### Search over strain along [100] under uniaxial stress for a target effective electron mass in SiO2 (C2)

This section determines the strain along [100] under uniaxial stress required for SiO2 (C2) to reach an effective electron mass of 1.954 mₑ within 0.030 mₑ. All runs were performed in CP2K at the revPBE+D3(BJ) level. The crystal structures used here had previously been relaxed with PBE. Only the settings -2, -1, 0, +1 and +2 % can be used for the runs.

The first setting tested was 0 %, giving 1.781 mₑ. The value falls short of the target, and with a single point the direction of change is unknown. A second calculation at -2 % gave 2.117 mₑ. A straight line through the last two runs reaches the target at about -1.0 %. The nearest available setting, -1 %, gave 1.934 mₑ. With this result inside the tolerance, the search was concluded after three runs.